### Screening crystals that contain gallium for a given formation energy

Candidates: 12 crystals that contain gallium. Wanted: a formation energy of -0.38 eV/atom, allowing 0.01 eV/atom. Each is calculated in turn with PBEsol in Quantum ESPRESSO. The table gives the mean atomic mass of every candidate, already known before the search.

```
candidate    structure  mean atomic mass (u)
MnGa4            Im-3m                 66.77
AlGaIn8As10         Pm                 88.22
GaIn6BN8         P-42m                 55.09
Ga3NiRu2         P-3m1                 78.33
Ga3InSb3As          Cm                 95.52
ZnAl2Ga2Pt         R3m                 75.64
Ga4As3P           Amm2                 66.83
AlGa3In2Sb6         Cm                 99.70
AlGaIn2Sb4        Pmm2                101.67
Ga2In3As3P2        R3m                 77.06
AlGa5Sb6            Pm                 92.18
AlGa3InP5          R3m                 50.58
```

Past results for crystals that contain gallium: where the mean atomic mass is higher, the formation energy is mostly higher too. Choosing candidates on that basis.

First candidate: AlGa5Sb6, formation energy -0.12 eV/atom.

That is above the target. Moved to a lower mean atomic mass with GaIn6BN8, at 55.09 u. Result: -0.11 eV/atom.

The result for GaIn6BN8 runs counter to the rule and away from the target, which shows the mean atomic mass is not all that matters. The search goes on. Result above target. Next candidate AlGa3InP5, whose mean atomic mass of 50.58 u is lower. It gives -0.38 eV/atom.

Match found: this is the crystal that was looked for. Search closed.